At what strain along [001] under uniaxial stress does the uniaxial stress of YSc4N5 (I4/mmm) reach -2.794 GPa, within 0.400 GPa? Calculations with PET-OMat-S in UPET 0.3.1 answer this question. Runs are possible at -1, -0.5, +0.5 and +1 % and at no other setting.

At -0.5 %, the calculation yields -1.700 GPa. The current value is too high. Since more stretching needs more tensile stress, the setting should move accordingly. The next run uses -1 %. Its value is -3.456 GPa. The search therefore finds no suitable setting. The target of -2.794 GPa lies between the results of the adjacent settings -1 % and -0.5 %. Both lie outside the tolerance. The closer one is -1 %, which yields -3.456 GPa. Interpolating linearly between the two gives about -0.81 %.